## Pressure as a control on the mean nearest-neighbour distance of MoC (P6_3/mmc)

We search for the pressure that brings the mean nearest-neighbour distance of MoC (P6_3/mmc) to 2.166 Å, with a tolerance of 0.001 Å. Each run uses PBEsol in the unnamed plane-wave code. The choice of settings is limited to 0, 4, 8 and 12 GPa.

The search begins at 0 GPa, with a result of 2.180 Å. The value so far is too high. Since pressure usually brings the atoms closer together, the next run uses 8 GPa. It gives 2.165 Å. This falls within the tolerance. The search is complete after two runs. For exactly 2.166 Å, interpolation between the runs gives a setting of about 7.47 GPa.